# Biaxial strain in the (001) plane required for a given volume per atom of TiMnBr2O2 (Pmm2)

Calculations with rev-vdW-DF2 in VASP 6.6.1 were used to establish at which biaxial strain in the (001) plane the volume per atom of TiMnBr2O2 (Pmm2) comes to 19.079 Å³, with a tolerance of 0.030 Å³. No settings other than -1, 0, +1 and +2 % are accessible in the calculations.

The first setting tested was 0 %, giving 18.651 Å³. As the result is too low and stretching a crystal usually gives it more volume, the search was moved accordingly. With +1 %, 18.855 Å³ was obtained. From a straight line through the last two points, the target is expected at approximately +2.1 %, so the nearest available setting, +2 %, was used next, giving 19.069 Å³. With this result inside the tolerance, the search was concluded after three runs.

The sequence of runs is reproduced in the table that follows.

| strain (%) | volume per atom (Å³) |
|---|---|
| 0 | 18.651 |
| 1 | 18.855 |
| 2 | 19.069 |